## Locating a crystal with a specified band gap among crystals that contain boron

Target: a band gap of 0.64 eV, within 0.05 eV, among 10 crystals that contain boron. Candidates are calculated sequentially with WC in FLEUR. These calculations start from structures that had already been relaxed with PBEsol.

Below, the candidates are listed together with their mean atomic mass, which is known beforehand.

| candidate | structure | mean atomic mass (u) |
|---|---|---|
| Al2BP3 | I-4m2 | 26 |
| FeB2 | P6/mmm | 26 |
| B4PN3 | Cm | 15 |
| CoPtB | Fmmm | 88 |
| AlBSbAs | R3m | 59 |
| Al2B2PN3 | Pm | 19 |
| FeCoB2 | Pmc2_1 | 34 |
| BP | zinc blende | 21 |
| WB | Cmcm | 97 |
| AlBP2 | P-4m2 | 25 |

Earlier results for crystals that contain boron show that those with a higher mean atomic mass mostly have a smaller band gap, and this guides the choice of the next candidate.

The calculation for CoPtB, the first candidate, yields a band gap of 0.00 eV.

The last result is short of the target, so the search moves to AlBSbAs, which has a lower mean atomic mass (59 u). It returns 0.61 eV.

With this result inside the tolerance, the crystal sought has been found.